Search of single layers for a target ionisation energy

Which of 13 single layers has an ionisation energy of 8.0 eV within 0.1 eV? Candidates are calculated one at a time with PBE in Quantum ESPRESSO.

For each candidate, band gap is already available from earlier calculations:

| candidate | band gap (eV) |
|---|---|
| ZrHfSeS5 | 0.973 |
| PbI2 | 2.521 |
| MgI2 | 3.650 |
| CrPS4 | 0.868 |
| CrCoS2Br2 | 0.155 |
| PbBr2 | 2.753 |
| SrCa3Cd4Br16 | 3.290 |
| PbSb2Te4 | 0.756 |
| LiAlCl4 | 4.575 |
| CuBr | 1.547 |
| ZrPtS4 | 0.842 |
| MgBeCl4 | 5.874 |
| PbCl2 | 3.071 |

Guide for single layers: a larger band gap mostly means a higher ionisation energy, according to earlier results. Candidate 1: CrPS4. Result: 5.8 eV. Since the value falls short of the target, LiAlCl4 is chosen next for its larger band gap of 4.575 eV. Result: 7.6 eV. From a straight line through the two latest results, the target corresponds to a band gap of about 5.399 eV. The next candidate is MgBeCl4, at 5.874 eV, with a result of 8.0 eV. This crystal satisfies the requirement, so no further candidates are checked. Total: three runs.